Which of 15 crystals of space group P-1 has a density of 0.942 g/cm³, within 0.100 g/cm³? We calculated the density one candidate at a time with PBE+D3(BJ) in the unnamed plane-wave code.

For each candidate the mean atomic mass was known beforehand, as the table shows.

\begin{tabular}{lr}
\hline
candidate & mean atomic mass (u) \\
\hline
NaP2 & 28 \\
F & 19 \\
BH8C2N & 5 \\
BN & 12 \\
HgH4C4N2Cl2 & 27 \\
CdH4C4N2Cl2 & 20 \\
C & 12 \\
HgC4F6 & 33 \\
N & 14 \\
H5C3 & 5 \\
AsPH8C4S2O & 14 \\
Al & 27 \\
SnSe & 99 \\
S & 32 \\
H2C2O & 8 \\
\hline
\end{tabular}

For crystals of space group P-1, earlier results show a higher density mostly where the mean atomic mass is higher, so this trend guides the search.

A first calculation for S yields a density of 2.399 g/cm³.

The result exceeds the target, so the next choice was H2C2O, with its lower mean atomic mass of 8 u. It gives 1.342 g/cm³.

Too high, so a lower mean atomic mass was needed next. BH8C2N, with a mean atomic mass of 5 u, yields 0.991 g/cm³.

This lies within the tolerance around the target of 0.942 g/cm³, so this crystal is the one sought, found after three runs.